Runs with PBEsol in SIESTA are used to find the pressure at which TiNb4C2N3 (R-3m) has a lattice parameter c of 38.028 Å, to within 0.010 Å. Calculations are available only at the following settings: 0, 2.5, 5 and 7.5 GPa.

The first run, at 0 GPa, gives 38.128 Å. It is known that pressure usually shortens the lattice parameters. With the current value too high, the next run therefore uses 5 GPa and returns 37.934 Å. A straight line through the last two runs reaches the target at about 2.6 GPa. The nearest available setting is 2.5 GPa, which gives 38.026 Å. As this falls within the tolerance, the search is complete.